We want the minimum direct gap of Al4SbAs2P (Pmm2) at 0.764 eV, within 0.007 eV. Calculations with LDA (VWN) in FLEUR tell us which strain along [100] under uniaxial stress achieves this. All structures here are relaxed beforehand with PBEsol. Runs are available at 0, +0.8, +1.6 and +2.4 % and at no other setting, so the answer must be one of these.

A first calculation at 0 % gives 0.698 eV. Our first choice is the setting at one end of the range, and the result is too low. Only one side is left to search. We continue with +1.6 %, which gives 0.776 eV.

Between 0 % and +1.6 % the value crosses the target, so +0.8 % comes next. It yields 0.743 eV. Settings +0.8 % and +1.6 % are neighbours, and their results bracket 0.764 eV. Neither result is close enough. We report +1.6 % as the closest, at 0.776 eV, and a linear interpolation puts the target near +1.31 %.

We now collect the runs above in one table, keeping the order in which they ran.

| strain (%) | minimum direct gap (eV) |
|---|---|
| 0 | 0.698 |
| 1.6 | 0.776 |
| 0.8 | 0.743 |